The pressure is varied until the calculated lattice parameter a of In4As3P (R3m) comes within 0.004 Å of 4.267 Å. All runs use PET-OMAD-S in UPET. The setting can take only the values 0, 1, 2 and 4 GPa, and no others are available for calculation.

The initial run is made at 4 GPa and gives 4.181 Å. At this stage the result was too low. It is known that pressure usually shortens the lattice parameters. Accordingly, the search moved to 2 GPa, where the calculated value was 4.220 Å. The straight line through the two most recent points crosses the target at about -0.4 GPa. A run at 0 GPa, the nearest available setting, gives 4.268 Å. The run at 0 GPa gives 4.268 Å, which meets the target. In total, three runs were made.